**Solution: the strain along [010] under uniaxial stress needed for a given transverse strain of W4TeSe4S3 (Cm)**

At which strain along [010] under uniaxial stress does the transverse strain of W4TeSe4S3 (Cm) reach 0.27 %, within 0.03 %? Calculations with r2SCAN+D3(BJ) in VASP 6.6.1 answer this. Calculations can only be carried out at the following settings: -1.6, -0.8, +0.8 and +1.6 %.

We start at +0.8 %. The result is -0.15 %.

It is known that a crystal that is stretched in one direction usually shrinks across it. Since the value so far is too low, this points the search toward -1.6 %, and that setting gives 0.28 %. This meets the target of 0.27 % within the tolerance, and the search ends.